# How I found the share of Pb replaced by Ge for a chosen formation energy in SnPb3Se4 (Pm-3m)

Here the goal is a formation energy of -0.39 eV/atom for SnPb3Se4 (Pm-3m), to within 0.01 eV/atom, by adjusting the share of Pb replaced by Ge. I did the calculations with PBEsol in VASP. Keep in mind that I can only compute at 0, 33.3, 66.7 and 100 %.

At 66.7 % the first calculation gives -0.30 eV/atom.

The value is above the target, and with a single point I can't tell the direction, so I tried 100 % next, which gives -0.26 eV/atom.

That moves the value the wrong way, so I went to 0 % instead. The result is -0.51 eV/atom.

Fitting a straight line to the last two points puts the target near 48 %, so I ran the closest available setting, 33.3 %, and got -0.39 eV/atom.

With -0.39 eV/atom at 33.3 %, the target of -0.39 eV/atom is met after four runs.